# A survey of crystals of two elements for a chosen effective electron mass

The question here is which of 9 crystals of two elements has an effective electron mass of 0.184 mₑ, within 0.040 mₑ, with the effective electron mass calculated for one candidate at a time at the GLLB-SC level in GPAW. The geometries entering these calculations stem from an earlier relaxation with PBE.

The minimum direct gap of each candidate is known from earlier calculations and is listed in the following table.

```json
[
  {"candidate": "HgS", "structure": "P3_221", "minimum direct gap (eV)": 3.22},
  {"candidate": "GeO2", "structure": "P3_121", "minimum direct gap (eV)": 6.05},
  {"candidate": "CaO", "structure": "rock salt", "minimum direct gap (eV)": 7.65},
  {"candidate": "B6Sb", "structure": "R-3m", "minimum direct gap (eV)": 3.20},
  {"candidate": "RbF", "structure": "rock salt", "minimum direct gap (eV)": 11.37},
  {"candidate": "Li3Sb", "structure": "Fm-3m", "minimum direct gap (eV)": 3.32},
  {"candidate": "TiO2", "structure": "Pnma", "minimum direct gap (eV)": 5.43},
  {"candidate": "GaN", "structure": "P6_3/mmc", "minimum direct gap (eV)": 2.16},
  {"candidate": "TiO2", "structure": "Fd-3m", "minimum direct gap (eV)": 5.64}
]
```

The choice of candidates was guided by earlier results for crystals of two elements, in which a larger minimum direct gap is mostly accompanied by a larger effective electron mass. The first candidate is TiO2 (Fd-3m), whose effective electron mass comes out as 1.179 mₑ. As the result exceeds the target, the search turns to a crystal with a smaller minimum direct gap, namely B6Sb (3.20 eV), and obtains 0.218 mₑ. This value matches the target of 0.184 mₑ within the tolerance, so this crystal is the one sought.